### A crystal with the target formation energy among crystals that contain gadolinium

Which of these 12 crystals that contain gadolinium has a formation energy of -3.5618 eV/atom, within 0.1000 eV/atom? I answered this with MACE-MPA-0 calculations in MACE, one candidate after another. I list the mean nearest-neighbour distance of each candidate here, as known from earlier calculations.

| candidate | structure | mean nearest-neighbour distance (Å) |
|---|---|---|
| Gd2O3 | C2/m | 2.284 |
| GdZnPO | R-3m | 2.356 |
| LaGdGe2Sn2 | I-4m2 | 2.857 |
| LaGdSO2 | P3m1 | 2.470 |
| GdLuIn2 | Heusler | 3.254 |
| GdAlO3 | cubic perovskite | 2.021 |
| GdSc4In3O12 | P3m1 | 2.171 |
| GdAs | NiAs type | 2.984 |
| GdAlO3 | C2/m | 1.933 |
| Gd2Se2S | P-6m2 | 2.802 |
| GdAl3Au | I4mm | 2.640 |
| GdScO3 | P-3m1 | 2.232 |

Among crystals that contain gadolinium, a larger mean nearest-neighbour distance has mostly gone with a higher formation energy in earlier results, so I let that guide which candidate to try.

1. Starting with GdAs, I obtain a formation energy of -1.3537 eV/atom.
2. To bring the value down I go to a smaller mean nearest-neighbour distance: Gd2O3 at 2.284 Å gives -3.6016 eV/atom.

That matches the target of -3.5618 eV/atom, so the search ends here after two runs.